This search targets a refractive index of 1.86, within 0.01, for AlCl3 (C2/m). The variable is the pressure, and PBE+D3(BJ) calculations in VASP 6.6.1 supply each value. Runs are available at 0, 1, 2 and 4 GPa and at no other settings.

The search starts at 0 GPa, where the result is 1.76. With the first run at the edge of the range and its value too low, every remaining candidate lies on one side. The search turns to 2 GPa and obtains 1.82.

A straight line through the last two runs reaches the target at about 3.3 GPa. The nearest available setting is 4 GPa, and it gives 1.86. The value now falls within the tolerance, which ends the search after three runs.